## Adjustment of the volume per atom of ScGe2SbTe5 (P3m1) through the biaxial strain in the (0001) plane

Calculations with LDA, performed in CP2K, are used to find the biaxial strain in the (0001) plane that brings the volume per atom of ScGe2SbTe5 (P3m1) to 28.024 Å³ within 0.070 Å³. Runs can be carried out at -2, -1, 0, +1 and +2 % and at no other settings.

The initial run is performed at −1 % and gives 27.477 Å³. The last value was found to be too low. This points to the side of 0 %, because stretching a crystal usually gives it more volume, and a value of 27.817 Å³ was obtained with that setting. The straight line through the two latest values crosses the target at roughly +0.6 %. Accordingly, +1 % is chosen as the nearest available setting, and 28.147 Å³ is obtained. The search was ended without a match. Although 28.024 Å³ lies between the results of 0 % and +1 %, adjacent in the set of available settings, both deviate by more than the tolerance. The nearest value, 28.147 Å³, was obtained with +1 %, and interpolation places the target at about +0.6 %.

The runs are summarized below in chronological order.

| strain (%) | volume per atom (Å³) |
|---|---|
| −1 | 27.477 |
| 0 | 27.817 |
| 1 | 28.147 |